For LiSbS2 (C2/c), find the share of S replaced by Se at which the lattice parameter a comes to 7.83 Å within 0.02 Å. Each run is a calculation with PBEsol in VASP. Runs can be done only at 0, 25, 50, 75 and 100 %.

To begin, 25 % is tried, giving 7.72 Å. Since the value is too low and a single run gives no direction, a second run follows at 0 %, with 7.59 Å. Next comes 50 %, the available setting nearest to 46 %, where a straight line through the last two runs reaches the target. It gives 7.83 Å. Since this lies within the tolerance of the target value, no further runs are needed.